Target: density = 6.2 g/cm³ ± 0.2 g/cm³. Candidates: 11 crystals that contain nickel. Method: PBE in VASP, one candidate per run. The mean atomic mass of each candidate, known beforehand, is given in the table.

\begin{tabular}{lr}
\hline
candidate & mean atomic mass (u) \\
\hline
Cr3NiO6 (R3) & 31 \\
NiPt2IrSi4 (Pm) & 94 \\
NiPd (WC type) & 83 \\
Al2NiCu4 (R3m) & 52 \\
LaNiBN (P4/nmm) & 56 \\
LaNi2BO6 (R32) & 36 \\
FeNiO2 (P3m1) & 37 \\
HfNiGe2 (Pmmn) & 96 \\
YNbZnNi (Pm) & 76 \\
Ti2InNi2P (R3m) & 60 \\
ZnCdFeNi (Pmm2) & 73 \\
\hline
\end{tabular}

Rule from earlier results, limited to crystals that contain nickel: a higher mean atomic mass mostly goes with a higher density. This rule guides the choice.

1. NiPt2IrSi4 is calculated first. Its density is 10.9 g/cm³.
2. Since the value lies above the target, FeNiO2 is chosen for its lower mean atomic mass of 37 u. It yields 6.3 g/cm³.

With this result the crystal matches the target of 6.2 g/cm³ within the tolerance, and the search stops.